The task is to find, among 12 crystals that contain zinc, a crystal with an elastic constant C12 of 78.0 GPa, within 2.0 GPa. The elastic constant C12 is computed for one candidate after another, using PET-MAD-S 1.6 in UPET.

We already know the volume per atom for every candidate from earlier calculations. They are collected in the following table.

| candidate | structure | volume per atom (Å³) |
|---|---|---|
| MgZn3Sb2S | P4/mmm | 23.8 |
| Zn3CdSe4 | P-43m | 24.2 |
| MgZn5Hg2Te8 | P3m1 | 30.8 |
| MgZnSe2 | P6_3mc | 24.5 |
| Mg2ZnTl | F-43m | 21.4 |
| Zn2AlCuS4 | I-42m | 19.0 |
| Zn2Pb2As3P | R3m | 26.0 |
| Mg2Zn4Se3S3 | P3m1 | 22.2 |
| ZnBeSn2As4 | I-4 | 23.8 |
| Zn2Ag3 | R-3m | 16.2 |
| MgZn4O5 | I-4m2 | 11.8 |
| Zn4HgS5 | I-4m2 | 20.8 |

Among crystals that contain zinc, a larger volume per atom mostly goes with a lower elastic constant C12. This is known from earlier results. It helps us choose the next candidate. We start with Zn4HgS5. The calculation gives 35.0 GPa. The last result lies below the target. We pick MgZn4O5, since its volume per atom of 11.8 Å³ is smaller. Its result is 76.9 GPa. This lies within the tolerance. The search therefore stops at this crystal.